This problem asks for the share of Ca replaced by Mg that brings the volume per atom of CaF2 (fluorite) to 10.3 Å³, within 0.2 Å³. Each run is a PBE calculation in GPAW 26.7.0. Calculations can be carried out only at the following settings: 0, 25, 50, 75 and 100 %.

The search begins at 50 %, where the result is 12.2 Å³.

The value is too high, but the direction in which to move is not yet known. A second run is therefore made at 0 %, giving 14.0 Å³.

The last step went in the wrong direction, so the next run is made on the other side, at 75 %. It gives 11.3 Å³.

The last step was in the right direction but not large enough, and the next run, at 100 %, gives 10.4 Å³.

The target is thus met within the tolerance, and the search concludes after four runs.